Using PET-MAD-S 1.6 in UPET 0.3.1, we look for the biaxial strain in the (001) plane at which GaIn3Sb2As2 (Fmm2) has a density of 5.543 g/cm³, give or take 0.008 g/cm³. Only the settings -1.5, -0.75, 0, +0.75 and +1.5 % can be used for runs.

The first run, at 0 %, gives 5.584 g/cm³. The next run uses +0.75 %. It was chosen because the value so far is too high and because stretching a crystal usually lowers its density. The result is 5.543 g/cm³. With that, the target is reached within the tolerance and the workflow stops.